For ZrHfTi2O8 (C222), the density should reach 5.284 g/cm³, within 0.006 g/cm³. The task is to find the strain along [010] under uniaxial stress at which this happens. Each run is an r2SCAN calculation in VASP 6.6.1. We were limited to runs at -3, -1.5, 0, +1.5 and +3 %.

The search begins at -3 %. Here the result is 5.409 g/cm³. So far the result is too high. Since stretching a crystal usually lowers its density, the next setting should be -1.5 %. The run with -1.5 % gives 5.375 g/cm³. A straight line through the last two runs reaches the target at about +2.5 %. The nearest available setting is +3 %. It gives 5.285 g/cm³. This is within the tolerance. The search is complete.